Aim: among 12 films that contain aluminium, find one with a minimum direct gap of 1.93 eV (tolerance 0.10 eV). Each candidate is calculated in turn with r2SCAN, using the unnamed plane-wave code.

From previous calculations, the mean nearest-neighbour distance of each candidate is as follows.

| candidate | crystal structure | film | mean nearest-neighbour distance (Å) |
|---|---|---|---|
| AlBiO3(11-20) | R3c | 5.4 Å | 1.87 |
| AlN(110) | zinc blende | 4.6 Å | 1.82 |
| Sc4AlN5(100) | I4/m | 10.4 Å | 2.09 |
| Al2GaIn2As5(11-20) | R3m | 4.1 Å | 2.45 |
| ScZnAlO4(11-20) | R3m | 4.8 Å | 1.87 |
| Y2ScAlO6(11-20) | P-6m2 | 5.3 Å | 1.96 |
| ScAlIn2N4(010) | Cm | 5.1 Å | 1.95 |
| AlP(11-20) | wurtzite | 5.8 Å | 2.33 |
| AlInP2(11-20) | R3m | 6.0 Å | 2.41 |
| AlInSbN(11-20) | P3m1 | 3.9 Å | 2.06 |
| KAlBrF3(100) | – | 7 Å, Br at the surface | 1.97 |
| AlGaIn2P4(010) | Cm | 6.1 Å | 2.39 |

For films that contain aluminium, a larger mean nearest-neighbour distance has mostly gone with a smaller minimum direct gap in earlier results. This guides the choice here. Started with AlBiO3(11-20). Its minimum direct gap comes out at 2.96 eV. That is above the target. Moved to a larger mean nearest-neighbour distance with Sc4AlN5(100), at 2.09 Å. Result: 1.17 eV. A straight line through the last two results puts the target at a mean nearest-neighbour distance of about 2.00 Å. Nearest of those left is KAlBrF3(100), at 1.97 Å, and it gives 5.14 eV. Linear estimate from the last two results: target near a mean nearest-neighbour distance of 2.07 Å. Closest remaining candidate is AlInSbN(11-20) (2.06 Å). Result: 1.87 eV. This is the crystal sought (target 1.93 eV). Search stopped after four runs.